Selection from crystals of space group Imm2 on the basis of band gap

This memo sets out a search among 8 crystals of space group Imm2 for a band gap of 0.38 eV within 0.03 eV, calculating one candidate at a time with PBEsol in VASP. All structures were first relaxed at the LDA level.

The candidates and their known mean atomic masses are listed below.

| candidate | mean atomic mass (u) |
|---|---|
| YSc2Ga2N5 | 39 |
| Si2Ge2SnC | 55 |
| Nb2AsP | 73 |
| Si2Ge3C | 48 |
| YSc2Al2N5 | 30 |
| YSc2In2N5 | 48 |
| CuAuSn2 | 124 |
| Si2Ge3Sn | 65 |

For crystals of space group Imm2, previous results indicate that the band gap is mostly smaller where the mean atomic mass is higher. The choice of the next candidate follows this trend.

The first calculation, for Si2Ge3C, yields 0.00 eV. The value falls short of the target. We therefore moved to YSc2Al2N5, whose mean atomic mass is lower at 30 u, and obtained 0.37 eV. The result lies within tolerance of the target of 0.38 eV, so the search closes with this crystal.